Using LDA in CP2K 2026.2, we calculate the band gap of one candidate at a time, looking among 10 crystals that contain selenium for one that gives 0.66 eV within 0.03 eV.

From earlier calculations, we already know the formation energy of each candidate. They are listed here.

| candidate | formation energy (eV/atom) |
|---|---|
| AlIn7Te2Se3S3 (P3m1) | −0.4936 |
| GeSnTeSe (R3m) | −0.2203 |
| Mg3ZnSe4 (R-3m) | −0.9996 |
| BiSbTeSe2 (Cm) | −0.2477 |
| Mg6CdTe4Se3 (R3m) | −0.8818 |
| Cd5PbSe3S3 (Cm) | −0.5277 |
| Cd5PbSe6 (P-3m1) | −0.4648 |
| Al2Te2Se (R-3m) | −0.4875 |
| HgSnTeSe (Pm) | −0.2110 |
| Cd3HgTe2SeS (P3m1) | −0.3804 |

For crystals that contain selenium, earlier results suggest that a higher formation energy usually goes with a smaller band gap. This helps us decide which candidate to try.

First up is GeSnTeSe, for which we obtain 0.26 eV. Too low. The next candidate should have a lower formation energy, so we take AlIn7Te2Se3S3, at −0.4936 eV/atom, and get 0.00 eV. Against our expectation, AlIn7Te2Se3S3 gives a result further from the target. Clearly more than the formation energy matters here, and we carry on. We are below the target, so we go to Mg3ZnSe4, whose formation energy of −0.9996 eV/atom is lower. This gives 0.64 eV. This is within the tolerance of the target, so this crystal is the one we were looking for.